We are looking for a minimum optical phonon frequency of 144 cm⁻¹, within 4 cm⁻¹, among 10 crystals of space group Imm2 that contain copper. The minimum optical phonon frequency is calculated for one crystal at a time, with PET-OMat-S in UPET 0.3.1.

For each candidate, the bulk modulus is known from earlier calculations and is shown in the table.

```json
[
  {"candidate": "CoCuRu", "bulk modulus (GPa)": 175.3},
  {"candidate": "LaZnCu", "bulk modulus (GPa)": 53.8},
  {"candidate": "CoNiCu", "bulk modulus (GPa)": 179.8},
  {"candidate": "AlCo2Cu2", "bulk modulus (GPa)": 154.5},
  {"candidate": "Al5Cu3Ir", "bulk modulus (GPa)": 110.0},
  {"candidate": "Al2CuAg", "bulk modulus (GPa)": 98.1},
  {"candidate": "YZnCu", "bulk modulus (GPa)": 69.4},
  {"candidate": "LaSmCu2Rh2", "bulk modulus (GPa)": 104.3},
  {"candidate": "VNiCu", "bulk modulus (GPa)": 179.3},
  {"candidate": "AlCuPt", "bulk modulus (GPa)": 163.8}
]
```

Among crystals of space group Imm2 that contain copper, a higher bulk modulus has mostly gone with a higher minimum optical phonon frequency in earlier results, which tells us where to look.

Our first calculation is for AlCuPt, and it gives a minimum optical phonon frequency of 120 cm⁻¹.

This is too low, so a crystal with a higher bulk modulus is chosen next: CoNiCu, with a bulk modulus of 179.8 GPa. It gives 166 cm⁻¹.

A linear estimate from the last two results suggests a bulk modulus of roughly 172.1 GPa. We take CoCuRu, whose bulk modulus of 175.3 GPa is nearest, and get 165 cm⁻¹.

At this point the exercise has a clear outcome. Following the rule, the wanted crystal should have a bulk modulus from 163.8 GPa to 175.3 GPa, but no untried candidate lies in that interval. Of the crystals we did compute, CoCuRu came nearest, with 165 cm⁻¹. In all, the search took three runs.